At which strain along [1-100] under uniaxial stress does the uniaxial stress of ScTaSbP (P-6m2) reach -1.153 GPa, within 0.200 GPa? I answer this with PET-OMat-S calculations in UPET. I can run calculations only at the following settings: -2.4, -1.2, +1.2 and +2.4 %.

My first run is at +1.2 %. It gives 0.921 GPa. Result so far: too high. It is known that more stretching needs more tensile stress, which points to -2.4 %. That run gives -1.654 GPa. A straight line through the last two runs reaches the target at about -1.7 %. The nearest available setting is -1.2 %, which gives -0.838 GPa. I stop here without a hit. The target, -1.153 GPa, falls between the results for the adjacent settings -2.4 % and -1.2 %, and neither result is close enough. I record -1.2 % as the closest, with -0.838 GPa, and a linear estimate of about -1.7 % for the point where -1.153 GPa would be reached.